## Shear strain between [001] and [010] as a control on the mean nearest-neighbour distance of Ag3Ru3Mo2 (Amm2)

The question here concerns Ag3Ru3Mo2 (Amm2): for what shear strain between [001] and [010] is its mean nearest-neighbour distance equal to 2.6291 Å, within 0.0004 Å? I address it with MACE-MPA-0, as implemented in MACE. The available data are limited to the settings 0, +1.8, +3.6 and +5.4 %.

The run at 0 %, with which I began, gives 2.6362 Å. I began at one end of the range of settings, and the result there was too high. All remaining candidates lie on the opposite side, so the second run uses +3.6 %. It gives 2.6292 Å. The result falls within the tolerance, and two runs were enough to reach it.